This run series determines the biaxial strain in the (0001) plane at which the strain normal to the plane of Mg2GeO4 (P-3m1) reaches 0.41 %, within 0.04 %. Each run is a rigid-ion Morse calculation in LAMMPS 22 Jul 2025. Runs are possible only at the following settings: -1, -0.5, +0.5 and +1 %.

The starting setting is +1 %. The calculated value there is -0.40 %. The value so far is too low. Since a crystal that is stretched in a plane usually gets thinner across it, the next setting is taken from the side this points to. That setting is -0.5 %. It gives 0.20 %. The last two results define a straight line. This line meets the target at about -1.02 %. The next run uses the nearest setting, -1 %, and gives 0.40 %. This meets the tolerance. The workflow ends the search.